Goal of this workflow: a band gap of 1.12 eV (within 0.02 eV) for PbSe (rock salt), reached by adjusting the volume per atom. Each run is a B3LYP calculation in VASP 6.6.1. Only the following settings are available for runs: 26.951, 27.524, 28.097, 28.713, 29.244, 29.818 and 30.391 Å³.

Our first setting is 29.818 Å³, which gives 1.39 eV.

This is too high. To find out which way the value moves, we make a second run at 28.713 Å³ and get 1.20 eV.

From the last two runs, a linear estimate lands at about 28.25 Å³. The closest setting we have is 28.097 Å³. There the value is 1.19 eV.

Still short of the target after a step in the right direction. At 26.951 Å³, further along, the value is 1.03 eV.

Drawing a straight line through the last two points puts the target near 27.60 Å³. We run at 27.524 Å³, the closest setting we can use, and get 1.12 eV.

This is within the tolerance of the target, so the search stops here.